The aim here is to find the biaxial strain in the (001) plane at which the volume per atom of Ca2Ti2MnO8 (C2/m) equals 11.80 Å³ to within 0.02 Å³. The calculations use PBEsol as implemented in the unnamed plane-wave code. Calculations are available only at -1, 0, +1 and +2 %.

The search starts at -1 %, where the result is 11.69 Å³.

So far the value is too low. It is known that stretching a crystal usually gives it more volume. The next run accordingly used +1 % and obtained 11.92 Å³.

A straight line through the previous two results crosses the target at about 0.0 %. Taking the nearest available setting, 0 %, yields 11.80 Å³.

The value falls within the tolerance, which ends the search after three runs.